The question is which strain along [0001] under uniaxial stress brings the transverse strain of ZrTe (WC type) to -0.5 %, within 0.1 %. Each run uses r2SCAN+SOC in the unnamed code. Runs can be made at -2.4, -1.2, +1.2 and +2.4 % and at no other settings.

Run one: +2.4 %, with -0.9 %. Because a crystal that is stretched in one direction usually shrinks across it, a value that is too low points to -1.2 %. That setting gives 0.5 %.

On a straight line through the last two points, the target lies at about +1.4 %. A run at the nearest setting, +1.2 %, gives -0.5 %. This is within tolerance of the target, -0.5 %, and the search ends after three runs.

The runs above, in sequence:

| strain (%) | transverse strain (%) |
|---|---|
| 2.4 | -0.9 |
| -1.2 | 0.5 |
| 1.2 | -0.5 |